We ask at which biaxial strain in its plane the density of states near the Fermi level of NbWSe2S2 (single layer) reaches 0.46 states/eV per atom within 0.01 states/eV per atom, and answer this with PBEsol calculations in VASP. We compute this quantity only at 0, +1.5, +3 and +4.5 %.

A first calculation at 0 % gives 0.53 states/eV per atom. The search starts at one end of the range, where the value turns out too high. The remaining settings all lie on one side, and the run with +3 % returns 0.46 states/eV per atom. The result meets the tolerance, and no further runs are needed.